This record addresses the following question: at which strain along [001] under uniaxial stress does the volume per atom of TiSiGe (F222) reach 15.05 Å³, within 0.01 Å³? The answer is determined by calculations with PBE in VASP. Results exist for the settings -3, -2, -1 and 0 % only. Intermediate settings were not computed.

A first calculation at 0 % gives 15.15 Å³. As stretching a crystal usually gives it more volume, and the value obtained so far was too high, the search continued with −2 %. The result was 14.97 Å³. On a straight line through the last two results, the target lies at approximately −1.1 %. At −1 %, the closest available setting, the value is 15.05 Å³. The result is close enough to 15.05 Å³, so no further runs are needed. The search took three runs.

The following table gives all runs described above, in the order in which they were made.

\begin{tabular}{lr}
\hline
strain (\%) & volume per atom (Å³) \\
\hline
0 & 15.15 \\
-2 & 14.97 \\
-1 & 15.05 \\
\hline
\end{tabular}